## TiTa2MoS8 (Pmm2) with the biaxial strain in the (010) plane varied to match a required volume per atom

Task: find the biaxial strain in the (010) plane that gave TiTa2MoS8 (Pmm2) a volume per atom of 19.061 Å³, to within 0.020 Å³. The calculations were done with optB88-vdW in CP2K. The available settings were -0.5, 0, +0.5 and +1 %, and no calculations were made between or beyond them.

A first run was made at 0 %. It gave 19.222 Å³. The result so far was too high. Since stretching a crystal usually gives it more volume, the next run used −0.5 %, which gave 19.059 Å³. This fell within the tolerance, so the search was complete after two runs. Had we wanted exactly 19.061 Å³, interpolation between the runs suggested a setting of about −0.494 %.